To find which of 9 crystals of space group I-4 has a band gap of 2.4 eV within 0.1 eV, candidates are calculated one at a time with PBEsol in GPAW 26.7.0. The table below lists the volume per atom of every candidate, taken from earlier calculations.

```
candidate   volume per atom (Å³)
Ga4Si2SeS                  22.51
Na2SbPN4                   12.97
GaCdBiS4                   25.30
ZrSnS4                     27.59
CaMgTe2Se8                 25.58
SrCaTiSnO6                 12.15
NaAl2AgSe4                 25.14
Hf5SiN8                    12.69
Ag2HgGeS4                  22.58
```

Earlier results for crystals of space group I-4 show that those with a larger volume per atom mostly have a smaller band gap. This guides the choice of the next candidate.

For the first candidate, CaMgTe2Se8, the result is 0.0 eV. Since the value is too low, the search turns to a smaller volume per atom, choosing SrCaTiSnO6 (12.15 Å³). It gives 3.1 eV. That is too high, so a crystal with a larger volume per atom comes next: Na2SbPN4, whose volume per atom is 12.97 Å³. It gives 2.4 eV. With this result the target is met, and the search among the crystals is complete.